It is asked which of 13 crystals that contain gallium has a formation energy of −0.828 eV/atom, within 0.080 eV/atom. The formation energy is calculated with PBEsol in the unnamed plane-wave code for one candidate at a time.

For each candidate, the mean nearest-neighbour distance has already been calculated. The values are given below.

```
candidate,mean nearest-neighbour distance (Å)
Ga4Te2Se3S (Cm),2.410
Sc2GaInN4 (P2_1/m),2.194
GaSbAsN (Pmm2),2.214
AlGaIn2O6 (Cm),1.935
Y3Ga2InN6 (Cm),2.200
AlGaCuAgTe4 (I-4),2.588
GaCuHg2Se4 (I-4),2.456
Lu2AlGaO6 (Cm),1.957
GaInSb2 (P3m1),2.697
Ga3CuP2S2 (P-4m2),2.311
Ga4SiSn3 (I-42m),2.644
GaTlSe2 (I4/mcm),2.629
Al2Ga4Sb3P3 (P3m1),2.454
```

The choice is guided by a trend seen in earlier results for crystals that contain gallium: among them, a larger mean nearest-neighbour distance mostly goes with a higher formation energy. The calculation is first performed for Ga4Te2Se3S, yielding a formation energy of −0.499 eV/atom. To lower the result, a crystal with a smaller mean nearest-neighbour distance is required, and Ga3CuP2S2, with 2.311 Å, is selected. It gives −0.502 eV/atom. The value is too high. The next candidate is therefore Y3Ga2InN6, whose mean nearest-neighbour distance is smaller, at 2.200 Å, and for which −0.862 eV/atom is obtained. With this, the crystal that was sought has been found.